In this exercise, the minimum direct gap of 11 crystals of three elements is calculated one candidate at a time, using revPBE+D3 in SIESTA, until one comes within 0.080 eV of 1.675 eV. The geometries come from an earlier relaxation with PBE.

Each candidate is listed below together with its mean atomic mass, which is known in advance.

| candidate | structure | mean atomic mass (u) |
|---|---|---|
| GeSnO4 | Pmn2_1 | 42.6 |
| GeSnO4 | P2_1/c | 42.6 |
| BaZnO2 | P3_121 | 58.7 |
| GaAlSb2 | Cm | 85.1 |
| AlGa5As6 | Cm | 68.8 |
| GaAlN2 | P3m1 | 31.2 |
| GaAlP2 | Cm | 39.7 |
| ZnSiSb2 | I-42d | 84.2 |
| LiPS3 | C2/m | 26.8 |
| GaAlAs2 | Cm | 61.6 |
| Cd5Se2S3 | R3m | 81.6 |

Previous work on crystals of three elements shows that a higher mean atomic mass mostly comes with a smaller minimum direct gap, which gives us a sensible order in which to try the candidates.

First, GeSnO4 (P2_1/c) is calculated, giving a minimum direct gap of 0.584 eV. Too low. A lower mean atomic mass should help, so GaAlN2 is next, with a mean atomic mass of 31.2 u. It gives 2.716 eV. A linear estimate from the last two results suggests a mean atomic mass of about 36.8 u. Among those left, GaAlP2 is nearest, with 39.7 u. Its result is 1.705 eV. This is the crystal we were looking for, so the search stops here.